At which biaxial strain in its plane does the minimum direct gap of WSeS (single layer) come to 2.5 eV, within a tolerance of 0.1 eV? To answer this, a series of GFN1-xTB calculations was run in tblite. Calculations are available only at -2, -1, 0, +1 and +2 %, so the answer can be given only in terms of these settings.

The search begins at 0 %, where the calculation yields 2.1 eV. The value lies below the target, but one run alone cannot show which way to go, and a second run at -1 % therefore follows. It gives 2.3 eV. The last two runs, joined by a straight line, suggest that the target lies at about -2.0 %. The next run therefore uses -2 %, the nearest setting available, and gives 2.5 eV. The result is thus within the tolerance, which concludes the search after three runs.